**The volume per atom of LiC (Immm) as a function of biaxial strain in the (100) plane**

We search for the biaxial strain in the (100) plane that brings the volume per atom of LiC (Immm) to 11.609 Å³, with a tolerance of 0.020 Å³. Each run uses PBE in VASP. Only the settings -2.25, -1.5, -0.75 and 0 % are available for runs.

The first run, at 0 %, gives 11.748 Å³. The value so far is too high. Since stretching a crystal usually gives it more volume, the next run uses -1.5 %. It gives 11.453 Å³. A straight line through the last two runs reaches the target at about -0.71 %. The nearest available setting is -0.75 %, which gives 11.599 Å³. This falls within the tolerance. The search is complete after three runs.